**Matching a target effective hole mass within a set of crystals that contain selenium**

Which of 12 crystals that contain selenium has an effective hole mass of 0.58 mₑ, within 0.03 mₑ? The effective hole mass is calculated with TASK in GPAW 26.7.0 for one candidate at a time. Before these calculations, all structures had been relaxed with r2SCAN. The table below lists the band gap of every candidate, taken from earlier calculations.

| candidate | structure | band gap (eV) |
|---|---|---|
| Li2Ga2SeS3 | C2 | 4.37 |
| LiGaSe2 | I-42d | 3.64 |
| Cd4TeSe2S | Cm | 1.76 |
| Ca3Te2Se | P-6m2 | 2.88 |
| Mg4ZnSe2S3 | Imm2 | 4.51 |
| CdHg2Se2S | Imm2 | 0.65 |
| MgCdSeS | Pmm2 | 3.29 |
| Be4Te3Se | P-4m2 | 3.07 |
| GaAgSiSe4 | I-4 | 2.88 |
| MgZn3SeS3 | Pm | 3.71 |
| Sr3Te2Se | P-6m2 | 3.38 |
| Zn4TeSe2S | Cm | 2.48 |

Earlier results for crystals that contain selenium show that those with a larger band gap mostly have a larger effective hole mass. This guides the choice of candidates.

The first candidate is Sr3Te2Se, with an effective hole mass of 0.64 mₑ.

A candidate with a smaller band gap should bring the value down. The next one is MgCdSeS, whose band gap is 3.29 eV, and it gives 0.59 mₑ.

This crystal is the one sought. Search complete.